# Finding the biaxial strain in the (0001) plane at which W2Mo (CdI2 type) reaches a target maximum zone-centre phonon frequency without LO shift

At which biaxial strain in the (0001) plane does the maximum zone-centre phonon frequency without LO shift of W2Mo (CdI2 type) reach 236.58 cm⁻¹, within 1.00 cm⁻¹? We answer this with PBEsol calculations in the unnamed plane-wave code. The available settings are -1.5, -0.75, 0, +0.75 and +1.5 %. Runs at any other setting are not possible.

At 0 %, the first run gives 230.58 cm⁻¹. We are below the target. To find the direction, we also run at -1.5 %. This gives 242.69 cm⁻¹. Fit a straight line to the last two points. It predicts the target at about -0.74 %. So we try -0.75 %, which gives 236.75 cm⁻¹. That is within the tolerance, so the search stops here.